Calculations with PBE+D3(BJ) in VASP are used to find at which pressure the maximum atomic spin moment of ReMoTeS3 (P3m1) comes to 0.307 μB, within 0.008 μB. The available settings are 0, 0.5, 1, 1.5 and 2 GPa. No other settings can be run.

At 0.5 GPa, the first run gives 0.267 μB.

The value is below the target. To find the direction, we run at 1.5 GPa and get 0.347 μB.

From a straight line through the last two points, the target lies at about 1.00 GPa. The run at 1 GPa gives 0.309 μB.

This is within the tolerance, so the search ends.